This section locates the biaxial strain in the (110) plane at which the calculated maximum zone-centre phonon frequency without LO shift of AlP (zinc blende) equals 433 cm⁻¹, within 1 cm⁻¹. All runs use WC in GPAW. Calculations are available only at -1.6, -0.8, 0, +0.8 and +1.6 %.

The first run, at 0 %, gives 435 cm⁻¹. The value is too high. To learn which way to move, a second run at +1.6 % is made, giving 426 cm⁻¹.

With the target bracketed by 0 % and +1.6 %, the next run is at +0.8 %. It yields 430 cm⁻¹. Neither 0 % nor +0.8 %, which are neighbours in the set of available settings, reaches the target of 433 cm⁻¹ within the tolerance, although their results lie on opposite sides of it. 0 % gives the closest value, 435 cm⁻¹. A linear estimate places the target at roughly +0.32 %.